This section seeks, among 11 crystals that contain arsenic, one whose bulk modulus is 98.95 GPa within 0.90 GPa. Each candidate is calculated in turn with PBEsol in the unnamed code. For each candidate, the volume per atom is already known from earlier calculations and is given in the following table.

```
candidate            volume per atom (Å³)
Zn2SiGeAs4 (I-4)                   21.818
Ga5AsP4 (Cm)                       20.590
Al2B4Sb2As3P (Cm)                  17.677
GaIn3As4 (Amm2)                    26.788
GaIn2As3 (Imm2)                    26.236
Ga4In2Sb3As3 (P3m1)                27.439
Ga3InAs2P2 (Pm)                    22.615
AlGa3SbAsP2 (Pmm2)                 22.718
Al6Sb2AsP3 (P3m1)                  23.539
Al3Sb2As (P3m1)                    26.987
Ga3AlAs4 (P-4m2)                   22.706
```

Among crystals that contain arsenic, a larger volume per atom has mostly gone with a lower bulk modulus in earlier results, and the choice of candidates follows this.

A first calculation for GaIn2As3 yields 59.38 GPa.

The result is too low, so the next candidate should have a smaller volume per atom: Al2B4Sb2As3P, at 17.677 Å³, which gives 98.51 GPa.

With this result inside the tolerance, the search among crystals ends after two runs.